# Picking out one of the crystals of space group P3m1 by its Debye temperature

Goal: find, among 14 crystals of space group P3m1, a crystal with a Debye temperature of 295 K, within 5 K. We run EAM in LAMMPS on one candidate at a time.

Earlier calculations give us the volume per atom for each candidate, listed here:

| candidate | volume per atom (Å³) |
|---|---|
| AlCoNi | 11.72 |
| Co3Ni4Cu | 11.14 |
| AlCu7Ag8 | 15.14 |
| Fe2CoNi | 11.34 |
| FeCo3Pt2 | 12.50 |
| Al2Cu3Ag | 14.54 |
| TiCu | 15.27 |
| Fe2Co5Ni3 | 11.12 |
| Ti2TaW3 | 16.93 |
| Co10NiCu | 11.17 |
| Fe2Co5Pt3 | 12.54 |
| FeCo4Ni | 11.16 |
| AlCuAg | 15.36 |
| Fe2Co5Pd3 | 12.50 |

So to pick the next candidate, we lean on what earlier results show for crystals of space group P3m1: those with a larger volume per atom mostly have a lower Debye temperature.

1. Our first calculation is for FeCo4Ni, and it gives 390 K.
2. The value being too high, the search turns to Al2Cu3Ag, which has a larger volume per atom (14.54 Å³). Its calculated value is 292 K.

This crystal fits, and the search ends after two runs.